## Pt2Si (P-62m): biaxial strain in the (0001) plane required for a target volume per atom

At what biaxial strain in the (0001) plane does the volume per atom of Pt2Si (P-62m) come to 14.544 Å³, within 0.010 Å³? This is settled by calculations with PBEsol in ABINIT 10.8.3. Runs could be performed at -2.4, -1.2, 0, +1.2 and +2.4 % and at no other settings.

The initial run at 0 % yields 14.411 Å³. The result is too low, and because stretching a crystal usually gives it more volume, the search moves to +2.4 %, where the value is 14.545 Å³. The search thus ends after two runs, the target of 14.544 Å³ being met within the tolerance. Interpolation between the runs puts exactly 14.544 Å³ at about +2.38 %.